## Pressure required for a chosen volume per atom in BaCaHf2O6 (Pmm2)

At what pressure does the volume per atom of BaCaHf2O6 (Pmm2) reach 14.139 Å³, within 0.020 Å³? We answer this with PBEsol calculations in GPAW 26.7.0. The settings open to us are limited to 0, 2, 4 and 6 GPa.

We started at 2 GPa, which gives 13.964 Å³. So far the result is too low, and pressure lowers the volume per atom. That points to 0 GPa, which gives 14.133 Å³. That meets the tolerance, and the search finishes after two runs.